For Cs2CdPbCl6 (P4/mmm), we search for the biaxial strain in the (001) plane that brings the mean nearest-neighbour distance to 2.875 Å, allowing a deviation of 0.001 Å. All runs use PET-MAD-S 1.6+D3(BJ) in UPET. Only the following settings are available for runs: -0.5, 0, +0.5 and +1 %.

Starting at 0 %, we find 2.873 Å.

At this stage the value is too low. Physics helps with the next step: stretching a crystal usually moves its atoms apart. We therefore choose +1 %, which gives 2.884 Å.

We now know the target lies between 0 % and +1 %. So we choose +0.5 % and obtain 2.878 Å.

We are left with two neighbouring settings, 0 % and +0.5 %, whose results bracket the target of 2.875 Å without either falling within the tolerance. The closer result belongs to 0 %: 2.873 Å. A straight line through both results meets the target at about +0.20 %.